**Adjustment of biaxial strain in the (001) plane to reach the required minimum direct gap of ZnCdGe4O10 (Amm2)**

The objective was a minimum direct gap of 1.883 eV (tolerance 0.010 eV) for ZnCdGe4O10 (Amm2), adjusted through the biaxial strain in the (001) plane. Runs were done in VASP 6.6.1 with r2SCAN. Before these calculations, all structures were relaxed with PBEsol. No runs could be made outside the settings -2.4, -1.6, -0.8 and 0 %.

The search started at −2.4 %, which gave 2.055 eV. Since the first run was already at the limit of the range and gave too high a value, the remaining settings all lay in one direction. −0.8 % was selected next. Result: 1.887 eV. The tolerance was met, and the search ended here.